# Worked solution: a target effective hole mass among crystals that contain indium

The task is to pick from 13 crystals that contain indium one whose effective hole mass is 0.134 mₑ, to within 0.030 mₑ. I run r2SCAN calculations in GPAW 26.7.0 for one candidate after another.

I start from the band gaps found in earlier calculations, listed here for each candidate.

| candidate | structure | band gap (eV) |
|---|---|---|
| Al3GaIn2SbAs5 | Cm | 1.035 |
| AlIn4As4P | Cm | 0.620 |
| InTlS2 | R-3m | 0.938 |
| YScIn2N4 | P4mm | 1.012 |
| AlGaIn4As6 | Cm | 0.462 |
| ScAl2InN4 | P4mm | 1.007 |
| Y3Sc2InN6 | P2/m | 0.984 |
| Al5InSb5As | Cm | 0.979 |
| Al5InP4N2 | Pm | 0.870 |
| In2Ag2TeS3 | C2 | 0.709 |
| InCu2BTe4 | I-4 | 1.052 |
| InCdS2Cl | P2/m | 1.086 |
| AlGaIn2Sb2As2 | Pmm2 | 0.354 |

Earlier results for crystals that contain indium show that those with a larger band gap mostly have a larger effective hole mass. I use this to choose the next candidate.

1. I start with Al5InP4N2, whose effective hole mass comes out as 0.385 mₑ.
2. Too high. I move to a smaller band gap and choose AlIn4As4P (0.620 eV), which gives 0.114 mₑ.

The result is within the tolerance, so this is the crystal I wanted.